At which pressure does the mean nearest-neighbour distance of InCdCuO3 (P3m1) come to 2.187 Å, within 0.003 Å? Calculations with PET-MAD-S 1.6 in UPET are used to answer this. Calculations are available only at the following settings: 0, 5, 10, 15 and 20 GPa.

At 15 GPa, the first run yields 2.158 Å.

It is known that pressure usually brings the atoms closer together. As the value was too low, the search moved to 10 GPa, and the result was 2.171 Å.

Linear estimation from the last two runs places the target near 3.8 GPa. The closest available setting, 5 GPa, gives 2.186 Å.

The result agrees with the target of 2.187 Å within the tolerance, so no further runs were made.